The target is a strain normal to the plane of −0.17 % for C (diamond), within 0.04 %. The setting to vary is the biaxial strain in the (001) plane. Each run uses PBE in CP2K 2026.2. We can run the calculation at -1.6, -0.8, +0.8 and +1.6 %, and at no other setting.

The first run is at +1.6 %. It gives −0.36 %. The value so far is too low. We know that a crystal that is stretched in a plane usually gets thinner across it. The next setting is therefore −0.8 %. It gives 0.18 %. The linear estimate from the last two runs is about +0.76 %. We run the nearest setting, +0.8 %. The result is −0.18 %. This matches the target of −0.17 % within the tolerance. The search ends after three runs.